Among 11 crystals of space group P3m1 that contain carbon, the aim was a density of states near the Fermi level of 0.22 states/eV per atom to within 0.01 states/eV per atom. Each candidate was calculated in turn with r2SCAN in VASP 6.6.1. Structural relaxation had been done separately, with PBEsol. The known mean atomic mass of all candidates is given below.

```
candidate   mean atomic mass (u)
TiTaVC3                     52.6
HfWCN                       97.1
HfSi3Ge2C2                  54.0
HfMoC                       95.5
HfMoCN                      75.1
HfCrCN                      64.1
TaSi4C5                     35.3
NbW3CN3                     87.3
HfTi2CN2                    52.4
Hf3VC2N2                    79.8
CdSiTeC                     70.0
```

The choice was guided by earlier results for crystals of space group P3m1 that contain carbon: a higher mean atomic mass mostly went with a higher density of states near the Fermi level.

1. The density of states near the Fermi level of Hf3VC2N2, the first candidate, was 0.66 states/eV per atom.
2. The value exceeded the target, so we moved to a lower mean atomic mass and took TaSi4C5 (35.3 u), which gave 0.22 states/eV per atom.

This was the crystal the search had been looking for, found after two runs.